This entry determines the biaxial strain in the (10-10) plane at which Ba2TaBiO6 (R-3) attains a volume per atom of 15.63 Å³, within a tolerance of 0.03 Å³. The calculations use r2SCAN and were run in the unnamed plane-wave code. It should be understood that results can be obtained solely at -2, -1, 0, +1 and +2 %.

Starting at 0 %, one obtains 15.78 Å³. At this stage the result is too high. It is known that stretching a crystal usually gives it more volume, and the search therefore moves to −2 %, where the value is 15.45 Å³. Drawing a straight line through the two most recent results, one expects the target at roughly −0.9 %. At −1 %, the nearest setting to this, the value is 15.63 Å³. This result agrees with the target of 15.63 Å³ within the tolerance, and the search ends after three runs.